Among 10 crystals that contain selenium, we look for one with a minimum direct gap of 1.562 eV within 0.090 eV. LDA calculations in Elk 10.4.9 handle one candidate after the other. The calculations start from structures already relaxed with r2SCAN. Below, we list the mean atomic mass that is already known for each candidate.

| candidate | mean atomic mass (u) |
|---|---|
| ZnSe (zinc blende) | 72 |
| Tl3AsSe3 (R3m) | 132 |
| PbSe (rock salt) | 143 |
| CdSe (wurtzite) | 96 |
| Sr2Au2SeSF2 (P4mm) | 90 |
| CdPbSe2 (P-4m2) | 119 |
| Cu2Se (Pn-3m) | 69 |
| Pb3Te2Se (I4/mmm) | 159 |
| MgSe (zinc blende) | 52 |
| CaSe (rock salt) | 60 |

Among crystals that contain selenium, a higher mean atomic mass mostly goes with a smaller minimum direct gap, according to earlier results. The search uses this to pick candidates.

We start with PbSe, whose minimum direct gap comes out as 0.270 eV.

Too low, so we choose Sr2Au2SeSF2, whose mean atomic mass is lower at 90 u. Its result is 0.193 eV.

Contrary to the rule of thumb, Sr2Au2SeSF2 moves the result away from the target, so the mean atomic mass does not tell the whole story. Since the value is too low, we move to a lower mean atomic mass and calculate MgSe (52 u), which yields 2.400 eV.

The last two results, joined by a straight line, point to a mean atomic mass of about 66 u. Of the candidates left, Cu2Se lies closest with 69 u. It gives 1.556 eV.

With this result inside the tolerance, the search is complete.